Calculations with r2SCAN, carried out in VASP 6.6.1, were used to determine the pressure at which the lattice parameter c of Mg4Zn3O7 (R-3m) equals 50.901 Å within 0.030 Å. The search is restricted to the computed settings, namely 0, 2, 4 and 8 GPa.

The run at 0 GPa, the first of the series, gives 51.263 Å. As pressure usually shortens the lattice parameters, and the value obtained so far was too high, the search continued with 2 GPa. The result was 51.081 Å. A straight line through the last two runs reaches the target at about 4.0 GPa. The nearest available setting is 4 GPa, which gives 50.906 Å. With this result the target of 50.901 Å is met within the tolerance, and the search ends.